# Si (diamond): finding the biaxial strain in the (111) plane that gives the wanted minimum optical phonon frequency

The task: find the biaxial strain in the (111) plane at which Si (diamond) has a minimum optical phonon frequency of 519.0 cm⁻¹, within 1.0 cm⁻¹. We use PBEsol in VASP for each run. The calculations can be done at -2.4, -1.2, +1.2 and +2.4 %. No other settings are available.

The first run, at -2.4 %, gives 521.6 cm⁻¹. Since the first setting was at the end of the list and gave a value that is too high, the remaining settings all lie on one side. We take +1.2 %. The result is 496.9 cm⁻¹.

One result at -2.4 % and one at +1.2 % bracket the target. So we go to -1.2 %, in between. It gives 514.5 cm⁻¹. The settings -2.4 % and -1.2 % are neighbours, and the target of 519.0 cm⁻¹ lies between their results. Neither result is within the tolerance, though. The closest is -2.4 %, with 521.6 cm⁻¹. A straight line between the two results reaches the target at about -2.0 %.